Goal: find the pressure at which the lattice parameter b of Nb3WO8 (P2/m) reaches 2.769 Å, within 0.004 Å. Calculations with PBE in VASP 6.6.1. We can compute at 0, 5, 10 and 20 GPa, and at no setting in between.

The first calculation, at 0 GPa, returns 2.849 Å.
Current result: too high. Because pressure usually shortens the lattice parameters, 10 GPa is the setting to try next. The run gives 2.807 Å.
Drawing a line through the last two results gives about 19.0 GPa. At 20 GPa the result is 2.767 Å.
This result is close enough to 2.769 Å, and the search ends.